Our goal here: a mean nearest-neighbour distance of 2.268 Å for Zr4Hf3N7 (C2/m), within 0.001 Å, by choosing the right biaxial strain in the (001) plane. All runs are done with PBEsol in VASP. The available settings are 0, +1, +2 and +3 %. Nothing in between can be computed.

We start at 0 % and get 2.242 Å. It helps to remember that stretching a crystal usually moves its atoms apart. Our value is too low, so +1 % is the next setting on the right side, and it gives 2.250 Å.

Fitting a straight line to the last two points gives about +3.2 %. The closest setting we can use is +3 %, with a result of 2.267 Å. That falls within the tolerance, so the search is finished.